# Search over share of Zn replaced by Cd for a target lattice parameter b in MgZn3O4 (Pm)

Goal: find the share of Zn replaced by Cd at which MgZn3O4 (Pm) has a lattice parameter b of 3.3536 Å within 0.0100 Å, using MACE-MPA-0+D3(BJ) calculations in MACE 0.3.16. Runs are possible only at 0, 16.7, 50, 83.3 and 100 %.

At 83.3 %, the first run gives 3.4381 Å. With the value above target and no direction yet known, a run at 100 % follows and yields 3.4808 Å. Drawing a straight line through the last two points puts the target near 50 %, so 50 % comes next and gives 3.3575 Å. This falls within the tolerance, so the search for 3.3536 Å ends with three runs.